The biaxial strain in the (0001) plane is sought at which the mean nearest-neighbour distance of Ga4SeS3 (P3m1) reaches 2.373 Å, within 0.002 Å. This is answered by calculations with PBE+D3(BJ) in GPAW. Available settings: -1.6, -0.8, 0, +0.8 and +1.6 %. No other settings can be run.

The search is started at +1.6 %. The result is 2.402 Å. The present value is too high. The side to search is set by a known relation: stretching a crystal usually moves its atoms apart. Accordingly 0 % is used. It yields 2.387 Å.

A straight line through the last two results points to about −1.49 %. The closest available setting, −1.6 %, gives 2.372 Å. This lies within the tolerance of the target. The search is finished after three runs.

The table below lists each run from the text above. The order is that in which the runs were made.

<table>
<tr><th>strain (%)</th><th>mean nearest-neighbour distance (Å)</th></tr>
<tr><td>1.6</td><td>2.402</td></tr>
<tr><td>0</td><td>2.387</td></tr>
<tr><td>−1.6</td><td>2.372</td></tr>
</table>